We searched for the biaxial strain in the (001) plane that gave HfN (rock salt) a volume per atom of 11.452 Å³, within 0.020 Å³. The calculations used PBE in the unnamed plane-wave code. We could run the calculations at -2.4, -1.6, -0.8 and 0 % and at no other settings.

The first run was at 0 %. It gave 11.759 Å³. Stretching a crystal usually gives it more volume. The value so far was too high, so this fixed the side to search. We ran -1.6 % and obtained 11.457 Å³. This lay within the tolerance of the target, so we stopped.